Calculations with PBE, run in VASP, can tell us at which biaxial strain in the (010) plane the maximum atomic spin moment of CrSb2 (Pnn2) comes to 2.581 μB, within a tolerance of 0.010 μB. Only the following settings can be computed: -3, -1.5, 0, +1.5 and +3 %.

A first calculation at 0 % yields 2.632 μB. The value is above the target, but from one run we cannot yet tell which way the setting should change. A second run at -1.5 % gives 2.575 μB. That result lies within the tolerance, and the search ends here, after two runs.